# Searching over biaxial strain in the (001) plane for a target in-plane stress in ScRu (CsCl type)

The aim here is to find the biaxial strain in the (001) plane that gives ScRu (CsCl type) an in-plane stress of 2.809 GPa, within 0.300 GPa. I ran the calculations with PBEsol in VASP 6.6.1. Runs can be done at -1, -0.5, +0.5 and +1 % and at no other setting.

I started at -1 %, which gave -2.794 GPa. The current value is too low. More stretching needs more tensile stress, so I chose -0.5 % as the next setting. It gave -1.376 GPa. Drawing a straight line through the last two results, I expected the target near +0.98 %. The closest setting I could use was +1 %, which gave 2.678 GPa. Since this lies within the tolerance, no further runs were needed. The search took three runs in total.